## The mean nearest-neighbour distance of Zr2Cu (I4/mmm) and the thickness of a film with (110) faces that delivers it

Calculations with r2SCAN, run in VASP, are used to find the thickness of a film with (110) faces that brings the mean nearest-neighbour distance of Zr2Cu (I4/mmm) to 2.7427 Å, allowing 0.0010 Å either way. Only certain settings are open to the calculations here, namely 4.5, 6.8, 9 and 11.3 Å.

A first calculation at 11.3 Å comes out at 2.7554 Å. The search began at an extreme setting, and the result came out too high. That leaves settings on one side only. Trying 6.8 Å next gives 2.7431 Å. That is within the tolerance, so the search stops here.